Question: which of 12 crystals that contain platinum has a maximum atomic spin moment of 2.65 μB, within 0.20 μB? We calculate the maximum atomic spin moment one candidate at a time, using PBE+U in VASP 6.6.1. The volume per atom of every candidate is already known from earlier calculations. Here they are.

| candidate | volume per atom (Å³) |
|---|---|
| GdPt2Si2 (P4/nmm) | 17.65 |
| Gd2Pt2Ge (Fdd2) | 21.43 |
| Sr3CoPtO6 (Cc) | 13.99 |
| Eu2GaPt9 (Cmmm) | 18.88 |
| V4Pt3O13 (R3m) | 13.97 |
| VPt3O4F3 (R3) | 16.74 |
| Gd2Al12Pt (P4/nbm) | 19.46 |
| Eu3Pt7B2 (R-3m) | 17.56 |
| Gd4Ga12Pt (Im-3m) | 19.34 |
| Gd3Pt4Ge4 (I-43m) | 21.13 |
| GdHgPt (Pnma) | 22.62 |
| KMnPtF5 (Imma) | 16.55 |

The choice is guided by earlier results for crystals that contain platinum. They show that a larger volume per atom mostly comes with a larger maximum atomic spin moment.

First up is GdPt2Si2, with a maximum atomic spin moment of 6.92 μB. Too high. We move to a smaller volume per atom and try V4Pt3O13 (13.97 Å³). The result is 1.79 μB. A linear estimate from the last two points suggests a volume per atom near 14.59 Å³. The closest remaining crystal is Sr3CoPtO6, at 13.99 Å³. The result is 2.69 μB. This crystal matches the target within the tolerance. The search is done.